The volume per atom of Ge4TeSe3 (Pm) was calculated with VASP at the r2SCAN+rVV10 level for several values of the biaxial strain in the (001) plane, until a value of 23.593 Å³ was reached within 0.070 Å³. Runs can be performed only at the settings -3.6, -2.4, -1.2 and 0 %, and no intermediate values are accessible.

A first run at -1.2 % gave 24.538 Å³. The value obtained so far was too high. Since stretching a crystal usually gives it more volume, the search moved to -3.6 %, which gave 23.590 Å³. With this value, the target is reproduced within the tolerance, and the search was terminated.